We seek the thickness of a film with (11-20) faces that brings the band gap of Mg2ZnCdS4 (P3m1) to 2.444 eV, within 0.030 eV, using PBE calculations in GPAW 26.7.0. Runs can be made only at 4, 6, 8.1 and 10.1 Å.

Starting at 6 Å: 2.622 eV.

Above the target, with no direction known from a single run. Run 2, at 10.1 Å: 2.455 eV.

2.455 eV at 10.1 Å is within the tolerance. Search finished after two runs.